Goal: find the biaxial strain in the (001) plane at which Al6Cu3IrRu4 (Amm2) has a mean nearest-neighbour distance of 2.5306 Å within 0.0005 Å, using PBEsol calculations in the unnamed code. Runs are possible only at 0, +0.5, +1 and +1.5 %.

A first calculation at 0 % returns 2.5208 Å. Next is +1 %, chosen because stretching a crystal usually moves its atoms apart and the value so far is too low. It gives 2.5281 Å. From the last two results, a straight line suggests roughly +1.34 %. The nearest choice is +1.5 %, which gives 2.5303 Å. The target of 2.5306 Å is met within the tolerance, and the search is complete after three runs.